The task is to find, among 10 crystals that contain phosphorus, a crystal whose density is 8.69 g/cm³ to within 0.20 g/cm³. Candidates are computed one by one with PBE in VASP.

The candidates and their known mean atomic masses are as follows.

| candidate | mean atomic mass (u) |
|---|---|
| MnAgP (P-62m) | 64.6 |
| Zr5Bi3P (P6_3/mcm) | 123.8 |
| LiInPCl (P-6m2) | 47.0 |
| AlGaIn2P4 (P-42m) | 56.3 |
| B2SbP3 (P3m1) | 39.4 |
| Zn2CdAsP (P4mm) | 69.8 |
| Hf3CoNi2P3 (Amm2) | 89.4 |
| TaNbP2 (C2) | 84.0 |
| Ga8Sb3As2P3 (Pm) | 72.9 |
| Ca3BiP (P-6m2) | 72.0 |

The choice is guided by what earlier results show for crystals that contain phosphorus, namely that a higher mean atomic mass mostly comes with a higher density.

The search begins with Zr5Bi3P, which gives 9.14 g/cm³.

The result lies above the target. We therefore move to Hf3CoNi2P3, with a lower mean atomic mass of 89.4 u, and obtain 10.63 g/cm³.

This is a step in the wrong direction: Hf3CoNi2P3 departs from the target despite the rule of thumb. So the mean atomic mass does not decide everything, and we carry on. To bring the value down, we pick Ca3BiP, whose mean atomic mass of 72.0 u is lower. This yields 3.25 g/cm³.

The linear estimate from the last two results places the target near a mean atomic mass of 84.8 u. The closest remaining candidate is TaNbP2, at 84.0 u, which yields 8.76 g/cm³.

So this crystal is the answer, matching 8.69 g/cm³ closely enough.